Among 12 crystals that contain sulfur, one with a band gap of 1.7 eV, within 0.1 eV, was sought. Candidates were calculated one after another with optB88-vdW, using SIESTA. The calculations used structures previously relaxed with PBE. The following table gives the known mean atomic mass of each candidate.

| candidate | structure | mean atomic mass (u) |
|---|---|---|
| Ge2TeS3 | C2 | 61.5 |
| Zn5Se4S | R3m | 67.5 |
| HfW3S4O4 | Cmmm | 76.9 |
| Co3Sn2S2 | R-3m | 68.3 |
| GeSeS | Cc | 61.2 |
| CdHgC2S6 | R-3 | 52.9 |
| Cd3CoSe3S | Amm2 | 83.1 |
| LiInS2 | R3m | 46.5 |
| La2MoSbS2 | P-4m2 | 93.3 |
| ZnCdC2S6 | R-3 | 39.4 |
| Ge3SeS5 | C2 | 50.8 |
| KNaH2S2 | Pccm | 21.4 |

The search was guided by a trend seen earlier for crystals that contain sulfur: where the mean atomic mass was higher, the band gap was mostly smaller.

For the first candidate, Ge2TeS3, the result was 1.5 eV. The value lay below the target, so GeSeS, with a lower mean atomic mass (61.2 u), followed. It gave 1.7 eV. This crystal matched the target of 1.7 eV, and the search was ended after two runs.